# Tuning the mean nearest-neighbour distance of Ti2CS (P6_3/mmc) through the biaxial strain in the (0001) plane

The aim of this part of the work was to locate the biaxial strain in the (0001) plane for which the mean nearest-neighbour distance of Ti2CS (P6_3/mmc) equals 2.239 Å within a tolerance of 0.002 Å. The calculations were carried out with PET-OMat-S in UPET. Since runs are possible only at -2, -1, 0, +1 and +2 %, the answer is restricted to these values.

We began at +2 %, where the calculation yields 2.269 Å.

It is known that stretching a crystal usually moves its atoms apart. As the current result was too high, this pointed to 0 % as the next setting, and the run there gave 2.248 Å.

From a linear estimate through the previous two runs, the target should lie at about -0.9 %. The closest setting that can be used is -1 %, and it gives 2.238 Å.

This is close enough to the target of 2.239 Å to fall within the tolerance, which ended the search.